Question: which of 13 films that contain oxygen has an ionisation energy of 7.5 eV, within 0.1 eV? We calculate the ionisation energy with vdW-DF-cx in SIESTA, one candidate at a time.

Known mean nearest-neighbour distances of the candidates, from earlier calculations:

| candidate | crystal structure | film | mean nearest-neighbour distance (Å) |
|---|---|---|---|
| SnO2(001) | rutile | 6.4 Å | 2.0271 |
| SiGeO4(010) | Cmmm | 9.3 Å | 1.8179 |
| Sr2ZnCu2S2O2(100) | I4/mmm | 7.9 Å | 2.2501 |
| GeO2(100) | P4_32_12 | 7.5 Å | 1.7743 |
| ZnWO4(010) | P2/c | 17.5 Å | 1.8773 |
| MgO(001) | rock salt | 12.6 Å | 2.1257 |
| Li2O(110) | antifluorite | 13.1 Å | 2.0023 |
| TiSiO4(010) | Cmmm | 6.3 Å | 1.7940 |
| KCaCO3F(11-20) | P-6m2 | 10.3 Å | 1.7827 |
| ZrO2(010) | P2_1/c | 7.9 Å | 2.0265 |
| InGaZnO4(11-20) | R3m | 8.2 Å | 1.9653 |
| TiO2(100) | C2/m | 17.6 Å | 1.8519 |
| Ta2O5(010) | Cmmm | 19.5 Å | 1.9292 |

Earlier results for films that contain oxygen show that those with a larger mean nearest-neighbour distance mostly have a lower ionisation energy. That guides the choice here. The first run, for TiSiO4(010), gives 7.8 eV. Above target. Next is SiGeO4(010), with a larger mean nearest-neighbour distance of 1.8179 Å. Result: 7.6 eV. That fits, so the search stops with this crystal after two runs.